The question is at which thickness of a film with (110) faces the mean nearest-neighbour distance of ScAlN2 (P4/mmm) comes to 2.077 Å, within 0.002 Å. It was answered by calculations with PBEsol using the unnamed plane-wave code. Calculations can be performed only at the following settings: 6.4, 10.7, 15 and 19.3 Å.

The search was begun at 6.4 Å, where 2.062 Å was obtained. With the first run placed at the end of the range and its value found to be too low, the settings on one side were excluded. The calculation at 15 Å followed and gave 2.093 Å. The results at 6.4 Å and 15 Å bracket the target. At 10.7 Å, between them, 2.077 Å was obtained. As this falls within the tolerance, no further settings were examined.